Question: which of 9 crystals that contain lithium has a density of states near the Fermi level of 0.25 states/eV per atom, within 0.01 states/eV per atom? Method: PBE+D3 in GPAW, one candidate per run. Each candidate is listed below with its mean atomic mass, which is already known.

| candidate | structure | mean atomic mass (u) |
|---|---|---|
| LiMg2Ga | Heusler | 31.32 |
| LiAg2 | P-3m1 | 74.23 |
| LiMg2Tl | Heusler | 64.98 |
| Li2CdPb | Heusler | 83.37 |
| LiPb | CsCl type | 107.07 |
| Li2H | CdI2 type | 4.96 |
| LiHg | CsCl type | 103.77 |
| Li2InPb | Heusler | 83.97 |
| LiMg2Zn | Heusler | 30.23 |

The choice is guided by earlier results for crystals that contain lithium. In these, a higher mean atomic mass mostly comes with a higher density of states near the Fermi level. The first run is for LiAg2. Its density of states near the Fermi level is 0.27 states/eV per atom. Too high. LiMg2Tl is chosen next for its lower mean atomic mass of 64.98 u. The result is 0.29 states/eV per atom. The run for LiMg2Tl went the wrong way. The mean atomic mass evidently does not settle the outcome by itself. With the value above the target, LiMg2Zn is chosen for its lower mean atomic mass of 30.23 u. It yields 0.26 states/eV per atom. That is close enough to 0.25 states/eV per atom. This crystal is the one looked for.